At which thickness of a film with (10-10) faces does CdTe (wurtzite) have a band gap of 1.926 eV? A deviation of up to 0.030 eV is accepted. The search uses HSE06@PBE calculations run in GPAW. Each crystal structure was first relaxed with LDA. The present values were calculated afterwards. No runs can be made at settings other than 3.9, 7.9, 11.8 and 15.7 Å.

The first run is made at 11.8 Å. It gives 2.025 eV.

The value is too high. A single run cannot show the direction. So a second run is made at 7.9 Å, giving 2.148 eV.

The last step went the wrong way. The next run is at 15.7 Å, on the other side. It gives 1.928 eV.

The target of 1.926 eV is met within the tolerance. The search stops here.